Question: which of 14 crystals of space group R3m has a band gap of 0.852 eV, within 0.100 eV? The band gap is calculated one candidate at a time with PBEsol in GPAW. Structures were relaxed beforehand with LDA.

Known mean atomic mass of each candidate:

| candidate | mean atomic mass (u) |
|---|---|
| Si3SnO8 | 27.58 |
| BiSb | 165.37 |
| Hg2AsI | 150.75 |
| HfSi4GeN8 | 33.97 |
| ZrTiPb2O6 | 64.95 |
| Zn3CdSe3S | 72.19 |
| MnZnTe2 | 93.88 |
| InCuPI | 84.06 |
| Be3CdSe3S | 51.05 |
| ZrSnPb2O6 | 72.03 |
| HfSi2N4 | 41.53 |
| ScNbCo2Sb2 | 83.21 |
| HfSi3O8 | 32.56 |
| CrAgTeSe | 91.61 |

For crystals of space group R3m, earlier results link mean atomic mass and band gap: where the mean atomic mass is higher, the band gap is mostly smaller. This sets the order of the search.

First candidate: MnZnTe2, band gap 0.000 eV. To bring the value up, ZrSnPb2O6 is chosen for its lower mean atomic mass (72.03 u). Result: 2.910 eV. Drawing a straight line through the last two results gives about 87.48 u for the mean atomic mass. Of those left, InCuPI (84.06 u) is nearest: 0.562 eV. Linear estimate: target near mean atomic mass 82.57 u. ScNbCo2Sb2, at 83.21 u, is closest among those left and gives 0.958 eV. Outcome of the search: no match. By the guiding rule and the data, the wanted mean atomic mass lies between 83.21 u and 84.06 u, and no untried candidate has a value between these two. Runs made: four runs. Closest value: 0.958 eV, for ScNbCo2Sb2.